This entry records a search for the biaxial strain in the (001) plane at which Si3Ge2Sn3C4 (Cm) attains a volume per atom of 16.98 Å³ to within 0.03 Å³, using MACE-MPA-0 in MACE. Calculations for this entry are available only at -1.6, -0.8, 0, +0.8 and +1.6 %.

Starting at -0.8 %, the calculation gives 16.60 Å³. Given that stretching a crystal usually gives it more volume, a result that is too low calls for a move toward +0.8 %. The run there gives 16.85 Å³.

Taking a straight line through the previous two runs, the target falls at about +1.63 %, and the closest setting that can be used, +1.6 %, produces 17.00 Å³. With this the result falls inside the tolerance, so no further runs are needed.